Using MS2 in VASP 6.6.1, we calculate the density of candidates from a set of 16 crystals that contain tellurium, one at a time, until one lies within 0.2 g/cm³ of 7.5 g/cm³. We already know the mean atomic mass of all candidates. Here it is:

```
candidate,mean atomic mass (u)
Hg3PbTe4 (Pm-3m),165
MgTe (NiAs type),76
LaTe (rock salt),133
Cd4Te2SeS (P3m1),102
Ge2TeS (P4/mmm),76
OsTe2 (Pa-3),148
Mg3PtTe2Se2 (Pmmm),85
MgCdTeSe (Pmm2),86
Cd3Hg2Te5 (I-4m2),138
GeTe (rock salt),100
Cd5Te2Se2S (Imm2),101
SnPbTe2 (R-3m),145
GeSn2Te3 (P-3m1),115
Mg3SnTe2Se2 (Pmmm),76
PdTe2 (CdI2 type),121
BaTe (rock salt),132
```

We can use a trend from earlier results here. For crystals that contain tellurium, those with a higher mean atomic mass mostly also have a higher density.

1. For MgTe, the first crystal we try, the result is 4.9 g/cm³.
2. We are below the target. The next crystal, GeSn2Te3, has a higher mean atomic mass (115 u) and gives 6.6 g/cm³.
3. Drawing a straight line through the last two points, we expect the target near a mean atomic mass of 136 u. We pick Cd3Hg2Te5 (138 u), the nearest remaining, and get 6.6 g/cm³.
4. To bring the result up, we choose OsTe2, whose mean atomic mass of 148 u is higher. Its result is 11.4 g/cm³.
5. A straight line through the last two results puts the target at a mean atomic mass of about 140 u. Among the remaining candidates, SnPbTe2 comes nearest (145 u), and it gives 7.5 g/cm³.

This crystal meets the target of 7.5 g/cm³ within the tolerance, so we stop after five runs.